Control of the shear strain between [1-100] and [0001] to set the mean nearest-neighbour distance of Mg2GeSnO6 (R3)

Calculations with LDA (VASP) are used to find the shear strain between [1-100] and [0001] that brings the mean nearest-neighbour distance of Mg2GeSnO6 (R3) to 1.9400 Å, within 0.0007 Å. Calculations are available only at the following settings: 0, +2.25, +4.5 and +6.75 %.

At 0 %, the initial calculation yields 1.9413 Å. With the first result, obtained at the end of the range, exceeding the target, the remaining candidates all lie on one side. +4.5 % follows and yields 1.9337 Å.

The target lies between the results at 0 % and +4.5 %. The intermediate setting +2.25 % gives 1.9376 Å. Neither 0 % nor +2.25 %, two neighbouring settings whose results enclose the target of 1.9400 Å, comes within the tolerance. 0 % is closest, with 1.9413 Å. By linear interpolation, the target would be reached at about +0.8 %.